Tuning the minimum direct gap of RbSrCO3F (P-6m2) by thickness of a film with (11-20) faces

The task in this entry is to find the thickness of a film with (11-20) faces at which the minimum direct gap of RbSrCO3F (P-6m2) comes to 4.976 eV, with a tolerance of 0.005 eV. I use HSE06 in VASP 6.6.1. The structures used here had been relaxed beforehand with r2SCAN, not with the method of the calculations themselves. Only the settings 5.3, 7.9, 10.5 and 13.2 Å are open to calculation.

At 10.5 Å the result is 5.120 eV. That is too high, and one run does not show which way to go, so I make a second run at 13.2 Å. It gives 5.131 eV.

I reverse direction and try 7.9 Å, as the last step went the wrong way. It yields 4.973 eV. This is within the tolerance, so I stop here.